Finding the pressure that gives TiTaNb2Cu4 (P4mm) a chosen volume per atom

For TiTaNb2Cu4 (P4mm) we are looking for the pressure that gives a volume per atom of 13.618 Å³, with a tolerance of 0.060 Å³. The calculations use r2SCAN in GPAW. Keep in mind that runs are possible only at 0, 4, 8 and 16 GPa, and at no other setting.

We begin at 8 GPa, which gives 14.270 Å³.

The value so far is too high. We know that pressure lowers the volume per atom, so the next setting should be on the side this points to. That is 16 GPa, and it gives 13.628 Å³. This result is close enough to the target of 13.618 Å³, which ends the search.